It was to be found which of 9 crystals of space group Fm-3m reaches an elastic constant C12 of 98.7 GPa, within 3.0 GPa. For this, the candidates were calculated one at a time with MACE-MPA-0, using MACE 0.3.16.

From earlier calculations, the following values of volume per atom are available for the candidates:

| candidate | volume per atom (Å³) |
|---|---|
| SrMgTi2O6 | 11.8 |
| HfRuPb2O6 | 13.6 |
| Ba2AlSbO6 | 13.2 |
| BaCa3 | 46.4 |
| Li6CuCl8 | 18.4 |
| Sr2FeBiO6 | 13.9 |
| Ba2TiSnO6 | 13.8 |
| Ba2TiTaO6 | 13.8 |
| Mg2Sc6O | 21.1 |

For crystals of space group Fm-3m, a larger volume per atom has been found in earlier results to go mostly with a lower elastic constant C12. The choice was guided by this.

1. The search was started with HfRuPb2O6, which gave 108.7 GPa.
2. Too high a result was obtained, and the next candidate, Sr2FeBiO6, was picked for its larger volume per atom of 13.9 Å³. Its result is 97.8 GPa.

The tolerance is met, so this is the crystal that was being looked for.